The question here is at which pressure the density of Ba3ZrTi2O9 (Pmm2) reaches 6.227 g/cm³, to within 0.050 g/cm³. We answer it with PBE calculations in CP2K. The calculations can only be run at the following settings: 0, 4, 8 and 16 GPa.

The first run, at 0 GPa, gives 5.787 g/cm³. The result so far is too low. Since pressure raises the density, the next setting should lie on the side that corrects this, so we ran 4 GPa, which gave 5.965 g/cm³. Assuming the result changes linearly through the last two runs, the target lies at about 9.9 GPa. Using the nearest possible setting, 8 GPa, we obtain 6.123 g/cm³. We moved in the right direction but stopped short of the target. Going on to 16 GPa gives 6.396 g/cm³. The search ends without a setting that meets the target. The target of 6.227 g/cm³ lies between the results for 8 GPa and 16 GPa, which are neighbouring settings, but neither result is within the tolerance. The closer of the two is 8 GPa, with 6.123 g/cm³. A straight line between the two results reaches the target at about 11.0 GPa.